MACE-MPA-0 calculations in MACE, one candidate at a time, seek a density of 4.19 g/cm³ (within 0.08 g/cm³) among 9 crystals of space group P3m1 that contain sulfur.

Known mean atomic mass of the candidates:

```
candidate   mean atomic mass (u)
MnCdS2                        58
MnZnS2                        46
ZnCdSeS                       72
Zn3SeS2                       57
MnHgS2                        80
Mg2ZnS3                       35
Sn3TeSeS                      99
Mg3Hg5SeS7                    86
LaBiS3                        89
```

Among crystals of space group P3m1 that contain sulfur, those with a higher mean atomic mass have mostly had a higher density in earlier results, and the choice of candidates follows this.

The search starts with Sn3TeSeS, whose density comes out as 5.79 g/cm³. This is too high, so a crystal with a lower mean atomic mass comes next: ZnCdSeS, with 72 u. It gives 4.81 g/cm³. A linear estimate from the last two results places the target near a mean atomic mass of 55 u. The closest remaining candidate is Zn3SeS2, at 57 u, giving 4.39 g/cm³. A straight line through the last two points calls for a mean atomic mass of about 50 u. MnZnS2, whose mean atomic mass is 46 u, comes nearest and gives 3.62 g/cm³. Mean atomic mass of the wanted crystal, as inferred from the results and the search rule: between 46 u and 57 u. No untried candidate lies in this range, so the search stops here. The closest value, 4.39 g/cm³, belongs to Zn3SeS2.